Which share of Ga replaced by B brings the lattice parameter a of GaP (zinc blende) to 4.81 Å, give or take 0.05 Å? Runs with r2SCAN in GPAW settle it. The available runs cover 0, 25, 75 and 100 % and nothing in between.

A first run at 25 % returns 5.25 Å. The result lies above the target, and one run cannot tell whether to raise or lower the setting. A second run at 75 % probes this and gives 4.80 Å. With the target reached within the tolerance, no further runs are needed. In total the search took two runs.